Sought is the crystal among 16 crystals that contain indium with a band gap of 1.877 eV, within 0.070 eV. The band gap is calculated one candidate at a time with PBE in VASP 6.6.1. From previous calculations, the formation energy is available for each candidate. These values are given below.

```
candidate        structure  formation energy (eV/atom)
YInN2               I4/mmm                      -0.705
AlGaIn2AsP3           Pmm2                      -0.337
GaInO3                  R3                      -1.647
AlIn4As3N2             R3m                       0.088
InAg2             P6_3/mmc                      -0.006
Y2InN3              I4/mmm                      -1.045
Sc5Ga2InN8              P1                      -1.114
InCuSnBi              P3m1                       0.077
In2Pd3                R-3m                      -0.356
Zn2AlGa2InO8            Cm                      -1.865
ScInGe        half-Heusler                       0.121
Ba2NbInO6             Amm2                      -2.566
LiInO2                R-3m                      -1.719
ZnIn2SnO6              R-3                      -1.471
LiCr2InF8             I422                      -2.404
InHF2               P4/mmm                      -1.559
```

Earlier results for crystals that contain indium show that those with a higher formation energy mostly have a smaller band gap. This is used to guide the choice of candidates.

First, LiCr2InF8 is calculated. Its band gap is 0.408 eV.

Since the value is too low, Ba2NbInO6 is calculated next for its lower formation energy of -2.566 eV/atom. The result is 1.834 eV.

The search among the crystals ends here, since this one fulfils the condition.